### A crystal with a target shear modulus among crystals of space group R-3m

Among 9 crystals of space group R-3m, a crystal with a shear modulus of 16 GPa is sought, with a tolerance of 4 GPa. Each candidate is calculated in turn, using PET-OMAD-S in UPET. Earlier calculations give the mean nearest-neighbour distance of every candidate. These values are collected in the table below.

```
candidate  mean nearest-neighbour distance (Å)
YSc4N5                                  2.2642
Ni3Pb2S2                                2.3361
Ni3Pb2O2                                2.1032
Ta3Al3N8                                1.9752
Hf2AlC                                  2.4337
TaBiS2                                  2.6690
Ca2SbI                                  3.1411
Bi4Se3                                  2.9537
MgHfAs2                                 2.7100
```

Earlier results for crystals of space group R-3m show that those with a larger mean nearest-neighbour distance mostly have a lower shear modulus. This guides the choice of candidates.

Beginning with Ni3Pb2S2, the calculated shear modulus is 24 GPa. Since the result lies above the target, a crystal with a larger mean nearest-neighbour distance is taken next: Hf2AlC, at 2.4337 Å, which gives 82 GPa. The result for Hf2AlC moved away from the target, against the rule of thumb. The mean nearest-neighbour distance is therefore not all that counts. Since the result is too high, Bi4Se3 is chosen next for its larger mean nearest-neighbour distance of 2.9537 Å. It yields 17 GPa. This value is within the tolerance. The search thus ends after three runs with this crystal.